## Search over pressure for a target maximum zone-centre phonon frequency without LO shift in CeO2 (fluorite)

For CeO2 (fluorite), the pressure was sought at which the maximum zone-centre phonon frequency without LO shift equalled 439 cm⁻¹ to within 1 cm⁻¹. All runs used PBEsol in VASP 6.6.1. Only the settings 0, 2, 4 and 6 GPa were available for runs.

The starting point was 4 GPa. The result was 449 cm⁻¹. Too high. A further run at 0 GPa was made to establish the direction and returned 435 cm⁻¹.

A linear estimate from the last two results put the target at about 1.1 GPa. The run was made at 2 GPa, the closest setting, and gave 442 cm⁻¹. The search was closed with no setting inside the tolerance. Results for 0 GPa and 2 GPa, which were neighbours in the available set, lay on either side of 439 cm⁻¹. 2 GPa gave the closer value, 442 cm⁻¹. A straight-line fit between them reached the target at approximately 1.1 GPa.